At which pressure does the effective electron mass of Ba2HfTiO6 (P4mm) reach 0.61 mₑ, within 0.01 mₑ? We answered this with calculations using r2SCAN in GPAW. Calculations are available only at 0, 5, 10 and 20 GPa, so the answer is limited to these settings.

We started at 10 GPa, which gives 0.65 mₑ. This is too high, and since one run does not show which way to go, we made a second run at 0 GPa, which gives 0.71 mₑ. A straight line through the last two runs reaches the target at about 16.7 GPa. The nearest available setting is 20 GPa, which gives 0.61 mₑ. With 0.61 mₑ at 20 GPa, the target of 0.61 mₑ is met, and the search ends after three runs.